Screening of crystals that contain platinum for a target value of Young's modulus

Among 13 crystals that contain platinum, a crystal with a Young's modulus of 221 GPa ± 8 GPa is sought. Candidates are calculated one after another using UPET at the PET-OMat-S level. Values of formation energy from earlier calculations are given for all candidates in the following table.

\begin{tabular}{lr}
\hline
candidate & formation energy (eV/atom) \\
\hline
NiPtSi (P6\_3/mmc) & -0.487 \\
CoPdPtRu (Pmmm) & 0.140 \\
Co5Pt (P2/m) & -0.005 \\
Co2NiPt (P3m1) & 0.007 \\
Cd2Pt (antifluorite) & -0.231 \\
Pt3IrGe4 (Pm) & -0.443 \\
ScPtSb (half-Heusler) & -1.148 \\
Fe2Ni2Pt3Ir (Pmmm) & -0.157 \\
Co2Pt2SnSb (R3m) & -0.026 \\
Co2NiPt5 (I4/mmm) & -0.075 \\
MnNi2Pt3Ru2 (Cmmm) & 0.000 \\
Mn3Fe2Pt3 (P-4m2) & -0.154 \\
MnFe2Ni4Pt (Pmm2) & -0.103 \\
\hline
\end{tabular}

Earlier results for crystals that contain platinum show that those with a higher formation energy mostly have a higher Young's modulus. This is used to guide the choice of candidates.

1. A first calculation for ScPtSb gave a Young's modulus of 134 GPa.
2. As the last result is too low, NiPtSi, with a higher formation energy (-0.487 eV/atom), was calculated next and gave 135 GPa.
3. To bring the value up, the next pick had a higher formation energy. It was MnFe2Ni4Pt, whose formation energy was -0.103 eV/atom, and the result was 193 GPa.
4. Joining the last two results by a straight line, the target corresponds to a formation energy of approximately 0.082 eV/atom. The calculation for CoPdPtRu, the nearest remaining candidate at 0.140 eV/atom, gave 250 GPa.
5. A linear estimate from the last two points places the target near a formation energy of 0.016 eV/atom. The closest remaining candidate is Co2NiPt, at 0.007 eV/atom, which yielded 238 GPa.
6. As the last result is too high, Co2NiPt5, with a lower formation energy (-0.075 eV/atom), was calculated next and gave 236 GPa.

The range from -0.103 eV/atom to -0.075 eV/atom is indicated for the formation energy of the wanted crystal by the results so far and by the rule used to guide the search. No untried candidate is found in that range, so the search is closed without a result. The closest value obtained was that of Co2NiPt5, 236 GPa.